## Which share of Se replaced by Te gives ZnIn2Se4 (I-42m) the wanted formation energy

For ZnIn2Se4 (I-42m), the share of Se replaced by Te is varied until the formation energy reaches −0.75 eV/atom, within 0.01 eV/atom. Each value comes from r2SCAN in GPAW. Runs are restricted to 0, 25, 50, 75 and 100 %, and no other settings can be requested.

Starting at 100 %, the result is −0.50 eV/atom. 50 % is tried next and gives −0.62 eV/atom. It was the only direction left, because the first run used an extreme setting and its value was too high. Still short of the target, so we continue in the same direction to 25 % and get −0.69 eV/atom. The last two runs, joined by a straight line, point to about 4 %. The closest setting we can use is 0 %, giving −0.76 eV/atom. This meets the target of −0.75 eV/atom within tolerance, and the search ends after four runs in total.